**AlN (zinc blende): the thickness of a film with (110) faces required for a given band gap**

It was to be found at which thickness of a film with (110) faces the band gap of AlN (zinc blende) comes to 2.838 eV, within 0.060 eV. For this, calculations were run with HSE06@PBE in GPAW 26.7.0. Structural relaxation had been carried out beforehand with PBEsol. The settings at which runs are possible are limited to 4.6, 9.3, 13.9 and 18.6 Å.

The search was started at 9.3 Å, where 3.924 eV was obtained.

Too high a value was obtained, and one run does not show which way to go. A second run at 13.9 Å gave 4.004 eV.

Going in the other direction, a run at 4.6 Å was made, giving 2.859 eV.

The tolerance is met by this value, so the search was concluded.